The aim is to find, among 10 crystals that contain molybdenum, one with a maximum zone-centre phonon frequency without LO shift of 567.8 cm⁻¹, within 20.0 cm⁻¹. Candidates are calculated one at a time with PET-OMAD-S in UPET 0.3.1.

The table lists the mean atomic mass of each candidate, which is already known.

```
candidate   structure  mean atomic mass (u)
Na2MoSiO6         R-3                    27
TaWMo3As5        P3m1                   103
Ta2CdMo       Heusler                   143
ZrTiMo2Si4       Pmm2                    55
TaMoN2          P-6m2                    76
CrWMoTeS12         P4                    53
Hf2TiMoN4        P4mm                    70
TiMo3CN          Imm2                    60
Al10WMo          P312                    46
TiRu2Mo        P4/mmm                    86
```

In earlier results for crystals that contain molybdenum, crystals with a higher mean atomic mass mostly show a lower maximum zone-centre phonon frequency without LO shift, and the candidates are chosen accordingly.

1. For the first candidate, TiMo3CN, the result is 685.7 cm⁻¹.
2. Since the result is too high, TaMoN2 is chosen for its higher mean atomic mass (76 u). It gives 574.7 cm⁻¹.

After two runs, the search ends with TaMoN2, whose result of 574.7 cm⁻¹ meets the target of 567.8 cm⁻¹.